Dependence of the lattice parameter a of AlCdSbS4 (I-4) on pressure

This section determines the pressure at which the lattice parameter a of AlCdSbS4 (I-4) reaches 5.3890 Å, within 0.0070 Å, using PBEsol calculations in Quantum ESPRESSO. Runs can be carried out at 0, 1.5, 3, 4.5 and 6 GPa, and at no other setting.

The opening run is made at 0 GPa and gives 5.4758 Å. It is known that pressure usually shortens the lattice parameters. As the result so far is too high, the search moves to 1.5 GPa, where the value is 5.4215 Å. By a linear estimate through the last two points, the target lies at about 2.4 GPa. The next run therefore uses 3 GPa and gives 5.3853 Å. This is within the tolerance, and the search ends after three runs.